Selection of a crystal with a target mean nearest-neighbour distance from crystals of space group P-6m2

The aim is to identify which of 10 crystals of space group P-6m2 has a mean nearest-neighbour distance of 2.455 Å within 0.030 Å. Candidates are calculated one after another with SevenNet-l3i5 in SevenNet. The following table gives the known mean atomic mass of every candidate.

| candidate | mean atomic mass (u) |
|---|---|
| KZnCO3F | 26.21 |
| Sc2AlBiO6 | 42.19 |
| Zn2PH | 40.69 |
| TiMo2C3 | 45.97 |
| TaNb3N4 | 64.46 |
| RbTiPBr2 | 64.82 |
| LuYIr6B3C | 121.80 |
| TaMnFe4 | 76.54 |
| NaLiB2C2 | 12.60 |
| Sr2Sc2As2C | 61.00 |

The choice of candidates is guided by earlier results for crystals of space group P-6m2, in which a higher mean atomic mass mostly goes with a larger mean nearest-neighbour distance.

The search starts with Sc2AlBiO6, which gives 2.053 Å. A higher mean atomic mass is sought in the next candidate because the last result lies below the target. This leads to TaMnFe4, with 76.54 u, which gives 2.462 Å. This is within the tolerance around the target of 2.455 Å, so this crystal is the one sought. The search is ended after two runs.